**A search among crystals that contain arsenic for a prescribed formation energy**

Among 12 crystals that contain arsenic, one with a formation energy within 0.030 eV/atom of -0.186 eV/atom is sought. Calculations are performed with WC in SIESTA 5.4.2 for a single candidate at a time. The candidates are listed below together with their mean atomic mass, which is known beforehand.

| candidate | mean atomic mass (u) |
|---|---|
| GaIn2AsP2 (P3m1) | 72.71 |
| Al5SbAs3P (Cm) | 51.24 |
| SrCaAsBr (P4/mmm) | 70.63 |
| Ga2InSbAs2 (P3m1) | 87.64 |
| AlIn3As4 (R3m) | 83.89 |
| Ga5InSb3As3 (Cm) | 87.79 |
| PtAs2O6 (P-31m) | 48.99 |
| Ga2SbAs (P3m1) | 84.03 |
| LaZn2AlAs (P4/nmm) | 74.31 |
| Al6SbAs5 (Cm) | 54.86 |
| In3SbAs2 (I-4m2) | 102.68 |
| In8Sb6AsP (Imm2) | 109.69 |

Earlier results for crystals that contain arsenic show that those with a higher mean atomic mass mostly have a higher formation energy. This guides the choice of candidates.

The search begins with GaIn2AsP2, which gives -0.223 eV/atom. Since the result is too low, the search moves to a higher mean atomic mass. The candidate AlIn3As4, whose mean atomic mass is 83.89 u, gives -0.253 eV/atom. For AlIn3As4 the result departs from the target rather than approaching it. The mean atomic mass therefore cannot be the sole guide, and further candidates are examined. As the result falls short of the target, the next candidate should have a higher mean atomic mass. Ga2InSbAs2, at 87.64 u, is chosen and yields -0.151 eV/atom. Since the result is too high, the search moves to a lower mean atomic mass. The candidate Ga2SbAs, whose mean atomic mass is 84.03 u, gives -0.190 eV/atom. The search among the crystals is therefore complete, with this crystal meeting the target of -0.186 eV/atom.